Finding the pressure that gives AlAg (Cmmm) a chosen lattice parameter c

For AlAg (Cmmm), the lattice parameter c should reach 4.4096 Å, within 0.0060 Å. The task is to find the pressure at which this happens. Each run is an LDA calculation in SIESTA. The set of possible settings is 0, 2.5, 5 and 10 GPa, and no others can be run.

At 0 GPa, the first run gives 4.5254 Å.

So far the result is too high. Since pressure usually shortens the lattice parameters, the next setting should be 5 GPa. The run with 5 GPa gives 4.4611 Å.

Following a straight line through the last two points, the target lies near 9.0 GPa. The next run is therefore at 10 GPa. It gives 4.4055 Å.

This is within the tolerance. The search is complete.